Which of the crystals that contain tantalum has the wanted density of states near the Fermi level

We have 9 crystals that contain tantalum and want one whose density of states near the Fermi level is 1.176 states/eV per atom, plus or minus 0.020 states/eV per atom. One candidate at a time, we calculate it with r2SCAN in VASP.

From earlier calculations, we already know the volume per atom of each candidate:

| candidate | structure | volume per atom (Å³) |
|---|---|---|
| TaVN2 | Amm2 | 9.78 |
| TaNbMo2P4 | Pmm2 | 15.14 |
| ZrTaCo4Si4 | C2/m | 12.86 |
| TaRuCN | P6_3mc | 12.57 |
| Zr2TiTaN2 | Amm2 | 14.48 |
| Cs2TaBr6 | Fm-3m | 35.46 |
| Ta3Nb2C5 | C2/m | 11.19 |
| TaNb2P2C | Cm | 14.72 |
| HfTa2Si6 | C222 | 14.89 |

Earlier results for crystals that contain tantalum show that those with a larger volume per atom mostly have a higher density of states near the Fermi level. That gives us a way to choose the next candidate.

So we try Zr2TiTaN2 first, and the density of states near the Fermi level is 0.418 states/eV per atom.

The value is below the target, so we move to Cs2TaBr6, with its larger volume per atom of 35.46 Å³. It gives 1.167 states/eV per atom.

With 1.167 states/eV per atom, Cs2TaBr6 is within the tolerance, and we can stop after two runs.